The question is which of 8 films with (10-10) faces that contain silver has a surface energy of 0.7 J/m², within 0.1 J/m². Candidates were calculated one after another with EAM using LAMMPS 22 Jul 2025.

The following table gives the mean nearest-neighbour distance of the candidates, taken from earlier calculations.

```
candidate	crystal structure	film	mean nearest-neighbour distance (Å)
AgAu(10-10)	R-3m	5.9 Å	2.75
NiCu2Ag(10-10)	P-3m1	4.6 Å	2.49
Ag2Au7(10-10)	P-31m	8.6 Å	2.75
Cu2Ag(10-10)	P-3m1	11.7 Å	2.54
AlAg(10-10)	P-3m1	5.1 Å	2.80
CoAg(10-10)	NiAs type	6.9 Å	2.56
Ag2Pd7(10-10)	P-31m	8.3 Å	2.69
Ag(10-10)	P6_3/mmc	9.9 Å	2.86
```

Earlier results for films with (10-10) faces that contain silver show that those with a larger mean nearest-neighbour distance mostly have a lower surface energy. This relation was used to guide the choice of candidates.

The calculation for CoAg(10-10), taken first, gave 1.1 J/m².

As the value exceeded the target, AlAg(10-10), whose mean nearest-neighbour distance is larger at 2.80 Å, was calculated next and gave 1.0 J/m².

The target having been exceeded, Ag(10-10) was chosen for its larger mean nearest-neighbour distance of 2.86 Å. Its calculation gave 0.7 J/m².

At 0.7 J/m², the result for Ag(10-10) meets the target, and the search was concluded after three runs.